Tuning the lattice parameter c of CaMg2Bi2 (P-3m1) through the pressure

At which pressure does the lattice parameter c of CaMg2Bi2 (P-3m1) come to 7.522 Å, within 0.010 Å? Calculations with PBEsol in VASP 6.6.1 answer this. No values are stored for settings other than 0, 1, 2 and 4 GPa.

The search opens with a run at 0 GPa, which gives 7.597 Å.

The value so far is too high. Since pressure usually shortens the lattice parameters, the next run uses 2 GPa, which gives 7.452 Å.

A straight line through the last two runs reaches the target at about 1.0 GPa. The nearest available setting is 1 GPa, which gives 7.521 Å.

That is within the tolerance. The setting sought is 1 GPa, with 7.521 Å, found after three runs.